### Finding a wanted Debye temperature among crystals of two elements

The question is which of 12 crystals of two elements has a Debye temperature of 357.3 K, within 20.0 K. I calculated the Debye temperature for one candidate at a time, with r2SCAN in VASP 6.6.1. Here is the mean nearest-neighbour distance of each candidate, taken from earlier calculations.

```
candidate,mean nearest-neighbour distance (Å)
WS3 (ReO3 type),2.33
TaN (NiAs type),2.23
HgPd (P4/mmm),2.87
InI (CsCl type),3.65
TaTe4 (P4/mcc),2.89
ScCd (CsCl type),3.05
TaPt (P4/mmm),2.81
TaW (Cmmm),2.78
Si3C (Cmcm),1.93
MgO (wurtzite),1.97
InAs (zinc blende),2.65
SrPd2 (cubic Laves),2.94
```

I went by a trend seen in earlier results for crystals of two elements. Those with a larger mean nearest-neighbour distance mostly have a lower Debye temperature.

1. The search began with TaTe4. That gives 186.5 K.
2. The value is too low. Next came WS3, with a smaller mean nearest-neighbour distance of 2.33 Å. That gives 355.2 K.

So this is the crystal that meets 357.3 K.